The aim was to find the strain along [010] under uniaxial stress at which the volume per atom of HfTiO4 (Pmmm) came to 11.84 Å³, within 0.01 Å³. The runs used PET-OMat-S in UPET. Only a fixed set of settings was available for the simulations: -1.5, -0.75, 0, +0.75 and +1.5 %.

The initial run was made at -1.5 % and gave 11.62 Å³. With the current value too low, the search drew on a basic fact: stretching a crystal usually gives it more volume. Following it, the next run was made at 0 % and gave 11.75 Å³.

Fitting a straight line to the last two runs gave an estimate of about +1.04 %. The closest available setting was +0.75 %, and it yielded 11.81 Å³. That step went the right way but not far enough, so the next run was at +1.5 %, further on. It gave 11.88 Å³. Neither of the two neighbouring settings, +0.75 % and +1.5 %, gave a result within the tolerance, even though 11.84 Å³ lay between their values. The best of them was +0.75 %, with 11.81 Å³. A straight line between the two results met the target at roughly +1.07 %.